This search looks for the biaxial strain in the (10-10) plane that gives KLaO2 (R-3m) an effective hole mass of 1.59 mₑ ± 0.01 mₑ. The runs are made with PBEsol in FLEUR. The structures were not relaxed with the method used here. They were relaxed with LDA first. Runs are possible only at 0, +1.2, +2.4 and +3.6 %.

A first calculation at 0 % yields 1.55 mₑ. The first run used an end setting. Its result is too low. So the remaining candidates all lie on one side. The run at +2.4 % comes next. It yields 1.61 mₑ. By a straight line through the last two results, the target lies at about +1.6 %. The nearest setting available is +1.2 %. There the result is 1.59 mₑ. This meets the target of 1.59 mₑ. The search took three runs.